## Worked solution: matching the density of SnO2 (rutile) by choice of biaxial strain in the (001) plane

Here I determine the biaxial strain in the (001) plane at which SnO2 (rutile) reaches a density of 7.11 g/cm³, within 0.02 g/cm³, by calculation with rigid-ion Morse in LAMMPS. The settings available to me are -1.5, 0, +1.5 and +3 %, and nothing in between.

I start at 0 %, which gives 6.97 g/cm³. -1.5 % is the next setting I try, because the value is too low and stretching a crystal usually lowers its density. It yields 7.11 g/cm³. That is close enough to the target of 7.11 g/cm³, and I stop.